**Dependence of the mean nearest-neighbour distance of WTeS (Pm) on strain along [010] under uniaxial stress**

Calculations with PBE+D3(BJ), carried out in VASP, are used to find the strain along [010] under uniaxial stress that brings the mean nearest-neighbour distance of WTeS (Pm) to 2.5329 Å, within 0.0006 Å. Of all possible settings, only -3, -2, -1 and 0 % are covered by calculations.

Starting at −3 % yields 2.5293 Å. At this point the value is too low. From physics, stretching a crystal usually moves its atoms apart, so −1 % comes next, with a result of 2.5345 Å. A straight line through the last two runs reaches the target at about −1.6 %. The nearest available setting is −2 %, which gives 2.5316 Å. The target of 2.5329 Å lies between the results for the neighbouring settings −2 % and −1 %, but neither result is within the tolerance. The closest is −2 %, with 2.5316 Å. A straight line between the two results reaches the target at about −1.6 %.